# Finding a crystal with a set density of states near the Fermi level among crystals that contain iridium

This section searches 10 crystals that contain iridium for a density of states near the Fermi level of 0.990 states/eV per atom, within 0.030 states/eV per atom. Each candidate is calculated in turn with PBE in FLEUR. Atomic positions and cells were relaxed beforehand with LDA.

The following table gives the mean atomic mass of each candidate, known beforehand.

| candidate | structure | mean atomic mass (u) |
|---|---|---|
| Al6CuIr | P-6m2 | 52 |
| Mn3PdIrMo3 | Pm | 94 |
| AlCu6Ir | R-3m | 75 |
| TaCuIr3W | R3m | 167 |
| V3Ir | Pm-3n | 86 |
| PtIr | R-3m | 194 |
| IrWO4 | Cmmm | 73 |
| NiPt2IrSi2 | R-3m | 116 |
| Ir2Ru | Amm2 | 162 |
| Co2IrSi6 | P-3m1 | 53 |

The choice of candidates is guided by earlier results. For crystals that contain iridium, those with a higher mean atomic mass mostly have a higher density of states near the Fermi level.

The first candidate is Al6CuIr. Its density of states near the Fermi level comes out as 0.326 states/eV per atom. This result is too low. A crystal with a higher mean atomic mass is therefore next. This is Ir2Ru, with a mean atomic mass of 162 u. It gives 0.993 states/eV per atom. The result matches the target of 0.990 states/eV per atom within the tolerance. The search ends with this crystal.